The target is a volume per atom of 10.205 Å³ ± 0.005 Å³ for Li2Mn3CoO8 (R-3m). The strain along [11-20] under uniaxial stress is varied and each setting is evaluated with MACE-MPA-0 in MACE. Calculations are available only at the following settings: 0, +1, +2 and +3 %.

At 0 %, the initial calculation yields 10.175 Å³. The current value is too low. Since stretching a crystal usually gives it more volume, the next run uses +2 % and gives 10.235 Å³.

The linear estimate is +1.0 %. The nearest setting, +1 %, is calculated next and gives 10.203 Å³. This agrees with the target within the tolerance. The search ends after three runs.

All runs described above are listed below in the order performed.

```
strain (%),volume per atom (Å³)
0,10.175
2,10.235
1,10.203
```